This section searches 11 crystals that contain tin for a mean nearest-neighbour distance of 2.513 Å, with a tolerance of 0.030 Å. Each candidate is calculated in turn with LDA using SIESTA.

The candidates and their known mean atomic mass are listed in the table below.

| candidate | structure | mean atomic mass (u) |
|---|---|---|
| SnC | rock salt | 65.4 |
| Si3GeSn2C4 | R3m | 44.2 |
| Si6GeSn | R3m | 45.0 |
| Ni6MoSn | Pmm2 | 70.9 |
| Ba2TiSnO6 | Amm2 | 53.7 |
| Sn4TeSe2S5 | Cm | 76.7 |
| GeSn | C2/m | 95.7 |
| SnO2 | C2/m | 50.2 |
| Sn3TeSe5 | P3m1 | 97.6 |
| HfSn2S6 | P-3m1 | 67.6 |
| Mg3Sn | Cu3Au type | 47.9 |

Earlier results for crystals that contain tin show that those with a higher mean atomic mass mostly have a larger mean nearest-neighbour distance. This guides the choice of candidates.

Starting with Sn3TeSe5, the mean nearest-neighbour distance is found to be 2.767 Å. Because the result is too high, Sn4TeSe2S5 is calculated next. Its mean atomic mass of 76.7 u is lower, and it yields 2.628 Å. From a linear estimate, the target corresponds to a mean atomic mass of about 59.4 u. The search continues with Ba2TiSnO6, whose mean atomic mass of 53.7 u is nearest, and obtains 2.113 Å. A straight line through the previous two results reaches the target at a mean atomic mass of about 71.6 u. Calculating Ni6MoSn, the closest remaining candidate at 70.9 u, gives 2.473 Å. No untried candidate has a mean atomic mass between 70.9 u and 76.7 u, which is the range that the guiding rule and the results so far indicate for the wanted crystal. The search therefore stops at this point. Its closest result was the value of 2.473 Å for Ni6MoSn.